Which of 15 crystals of space group C2 has a shear modulus of 68 GPa, within 3 GPa? We calculate the shear modulus one candidate at a time with MACE-MPA-0 in MACE 0.3.16. Earlier calculations give the volume per atom of each candidate:

\begin{tabular}{lr}
\hline
candidate & volume per atom (Å³) \\
\hline
Na2AlInSi4O12 & 11.254 \\
MgGe2SnO7 & 12.596 \\
Na2BiSbO4 & 16.099 \\
GaWP & 14.309 \\
K6TaNbSe16 & 31.594 \\
ZrHf5O2 & 17.312 \\
Ga3InB2P6 & 18.069 \\
AlGa2SbAs2 & 25.446 \\
Lu2TaNbO8 & 12.075 \\
AuPtSn6Bi2 & 26.577 \\
YInGe2O7 & 13.897 \\
MgZn3Cd2O6 & 13.759 \\
ZrTaSi2Ge2 & 16.190 \\
CoPd5C2 & 12.938 \\
Zr2HfTiSi4O16 & 9.887 \\
\hline
\end{tabular}

Among crystals of space group C2, previous calculations indicate that those with a larger volume per atom tend to have a lower shear modulus. The search uses this trend.

1. The first candidate is ZrHf5O2, with a shear modulus of 62 GPa.
2. Since the value lies below the target, we choose Na2BiSbO4, a crystal with a smaller volume per atom (16.099 Å³). It returns 22 GPa.
3. Against expectation, the value for Na2BiSbO4 moved away from the target, showing that volume per atom is not all that counts. Since the value lies below the target, we choose Zr2HfTiSi4O16, a crystal with a smaller volume per atom (9.887 Å³). It returns 88 GPa.
4. Linear estimation gives a volume per atom of about 11.769 Å³ for the target. Among the candidates left, Lu2TaNbO8 lies nearest at 12.075 Å³, and its result is 70 GPa.

No further candidates need to be examined, since this crystal meets the tolerance.